At which pressure does the lattice parameter a of BaO (rock salt) come to 5.4597 Å, within 0.0080 Å? The search answers this with r2SCAN calculations in the unnamed code. Calculations are available only at 0, 2, 4 and 8 GPa.

The search starts at 0 GPa. The result is 5.5440 Å. A result that is too high calls for a change of setting. The change is chosen because pressure usually shortens the lattice parameters. 4 GPa is taken next. It yields 5.4574 Å. At 4 GPa the value of 5.4574 Å lies close enough to 5.4597 Å. The search stops after two runs. The runs interpolate to about 3.89 GPa for a value of exactly 5.4597 Å.